**Candidates among crystals that contain nickel for a chosen density**

This entry records a search among 9 crystals that contain nickel for one with a density of 6.11 g/cm³, within 0.07 g/cm³. Candidates are calculated one after another with HSE03, using the unnamed code. The candidates are listed below with their mean atomic mass, which is already known.

```
candidate          mean atomic mass (u)
Al3Ni2Ru (P-3m1)                  49.90
Al8NiAg7 (Pm-3m)                  64.35
Al2Ni (P-62m)                     37.55
Al3Ni2Rh (P-3m1)                  50.21
TiAl3Ni2 (P-3m1)                  41.03
Al2NiAg (Heusler)                 55.13
Al3CoNi2 (P-3m1)                  42.88
NiPd5C2 (C2)                      76.85
AlNi (CsCl type)                  42.84
```

Earlier results for crystals that contain nickel show that those with a higher mean atomic mass mostly have a higher density, which guides the choice of candidate.

Starting with Al3Ni2Rh, the result is 6.76 g/cm³. Too high, so Al3CoNi2 is chosen next for its lower mean atomic mass of 42.88 u. Its result is 6.15 g/cm³. This is the crystal being sought, so the search ends here.